Selection of a crystal by elastic constant C13 from crystals that contain zinc

The aim was to find which of 16 crystals that contain zinc had an elastic constant C13 of 115.5 GPa, within 4.0 GPa. The elastic constant C13 was calculated with PBEsol in the unnamed plane-wave code, one candidate at a time. Before the search, the volume per atom of each candidate was known from earlier calculations. The values were these.

```
candidate,volume per atom (Å³)
Zn3HgSe2S2 (P3m1),22.2
Zn5HgTe5Se (P3m1),28.0
K2ZnCdAs2 (P-6m2),27.8
ZrZnN2 (P3m1),12.1
ZnAgPt2 (P4/mmm),14.9
La2MnZnO6 (R-3),11.6
ZnAlSbSe (R3m),25.9
MgZn5Se2S4 (P3m1),20.8
Zn2SeS (P-4m2),20.7
Zn5Te4Se (R3m),26.8
Zn2Cd2SeS3 (P3m1),22.6
ZnGeAs2 (I-42d),22.4
Zn3PbTe4 (P6_3mc),31.8
Zr6ZnSb2 (P-62m),21.3
Zn4CdS5 (R3m),20.2
Mn3ZnGe2 (P6/mmm),14.3
```

Among crystals that contain zinc, a larger volume per atom had mostly gone with a lower elastic constant C13 in earlier results, and the candidates were chosen accordingly.

Calculation began with Zn2Cd2SeS3, whose elastic constant C13 came out at 44.3 GPa.

The value lay below the target. ZrZnN2, with a smaller volume per atom of 12.1 Å³, was calculated next and gave 99.0 GPa.

The result fell short of the target, and La2MnZnO6, whose volume per atom was 11.6 Å³, was chosen for its smaller volume per atom. It gave 117.4 GPa.

The result matched the target of 115.5 GPa within the tolerance, so this crystal was the one sought.